Shear strain between [001] and [110] as a control on the minimum direct gap of GaAs (zinc blende)

The task was to find the shear strain between [001] and [110] that brought the minimum direct gap of GaAs (zinc blende) to 1.19 eV, within 0.02 eV. Calculations were done with HSE06 in the unnamed plane-wave code. The available runs covered 0, +2.25, +4.5 and +6.75 % and no other settings.

The search began at 0 %, with a result of 1.27 eV. Because the first run, at an extreme setting, already gave a value that was too high, the search could only move in one direction. +2.25 % came next and gave 1.18 eV. That result lay close enough to the target of 1.19 eV, so no further runs were made.